The refractive index across crystals that contain strontium and the search for a target value

We search 16 crystals that contain strontium for a refractive index of 2.22. The tolerance is 0.04. Candidates are calculated one at a time with PBEsol in VASP 6.6.1.

The band gap of every candidate is known from earlier calculations. Here they are.

| candidate | band gap (eV) |
|---|---|
| Sr2H3NO6 (P-62m) | 2.73 |
| BaSr3Br2N2 (Pm) | 1.52 |
| Sr2TiSnO6 (I4/m) | 3.05 |
| BaSr5H3N3 (P31m) | 1.86 |
| Sr2NbAlO6 (Fm-3m) | 3.03 |
| SrCaTi2O6 (I-42m) | 2.20 |
| SrZrSO2 (P4/mmm) | 1.87 |
| SrHfO3 (cubic perovskite) | 3.69 |
| Sr6HfO8 (Fm-3m) | 3.64 |
| K2SrC2O6 (R-3m) | 3.93 |
| Sr2VGaO6 (Fm-3m) | 1.43 |
| SrMgTe2 (R-3m) | 1.62 |
| SrMgTi2O6 (Fm-3m) | 1.91 |
| SrCdF4 (P4/mmm) | 3.95 |
| SrBiIO2 (Cmcm) | 2.75 |
| SrHfO3 (Pnma) | 4.18 |

For crystals that contain strontium, band gap and refractive index tend to move in opposite directions. A larger band gap mostly means a lower refractive index. This trend steers the search.

We calculate SrHfO3 (Pnma) first. Its refractive index is 2.11. Too low. The next choice is K2SrC2O6, whose band gap is smaller, at 3.93 eV. Its result is 1.60. The rule of thumb does not hold for K2SrC2O6. Its result moved away from the target. Clearly, the band gap is not the only factor. We are below the target. We pick a crystal with a smaller band gap. That is SrCaTi2O6, with 2.20 eV, and it gives 2.52. The linear estimate from the last two results is a band gap of about 2.76 eV. Among the remaining candidates, SrBiIO2 is nearest, with 2.75 eV. The result is 2.25. This crystal is the one sought. The search took four runs.